The question is at which thickness of a film with (0001) faces the electron affinity of Li3Bi (P6_3/mmc) reaches 2.118 eV, within 0.020 eV. Calculations with PBEsol in VASP 6.6.1 answer it. Runs are available only at 4.2, 8.5, 12.7 and 16.9 Å.

The search starts at 4.2 Å. The result is 2.071 eV. The starting setting was the most extreme one available. Its value fell short of the target. Settings on the far side do not exist, so the search moved the other way. With 12.7 Å, the value is 2.328 eV.

Since the target is between the results at 4.2 Å and 12.7 Å, the next run is at 8.5 Å. It gives 2.128 eV. No further runs are needed. The tolerance is met.